The search covers 12 crystals of space group Cm. The goal is a mean nearest-neighbour distance of 2.78 Å, within 0.04 Å. Each candidate is calculated in turn with CHGNet 0.3.0 in the chgnet package.

The mean atomic mass of each candidate is already known:

| candidate | mean atomic mass (u) |
|---|---|
| Ca2Fe2BrClO4 | 37.1 |
| Al3InAs3N | 54.3 |
| MgZn3O4 | 35.6 |
| Al7GaN8 | 23.2 |
| AlGa7N8 | 39.2 |
| TaNb3AsP3 | 78.4 |
| AlBN2 | 16.5 |
| Mg3ZnCd2Te6 | 94.1 |
| HfTi2Nb3C5N | 52.3 |
| Ga3InO6 | 42.0 |
| Ge2BiSbTe5 | 123.8 |
| Ta3VN4O4 | 59.5 |

For crystals of space group Cm, earlier results link mean atomic mass and mean nearest-neighbour distance. A higher mean atomic mass usually comes with a larger mean nearest-neighbour distance. The next candidate is chosen on this basis.

The first calculation, for MgZn3O4, gives 2.00 Å. The value is too low. So the next pick is Mg3ZnCd2Te6, whose mean atomic mass is higher, at 94.1 u. It gives 2.77 Å. Its value meets the target of 2.78 Å. This is the crystal that was looked for.